Tuning the volume per atom of In2AsN (Pmc2_1) by share of In replaced by Ga

The goal is a volume per atom of 19.4 Å³ for In2AsN (Pmc2_1), within 0.2 Å³. We vary the share of In replaced by Ga and calculate with PET-OMat-S in UPET 0.3.1. Calculations are available only at 0, 25, 50, 75 and 100 %.

A first run at 25 % yields 20.7 Å³. The value lies above the target. A second run, at 0 %, gives 22.0 Å³ and shows the direction.

A linear estimate from the last two runs gives about 50 %. We run at 50 %, the closest setting, and obtain 19.3 Å³. This value is close enough to 19.4 Å³. The search is complete after three runs.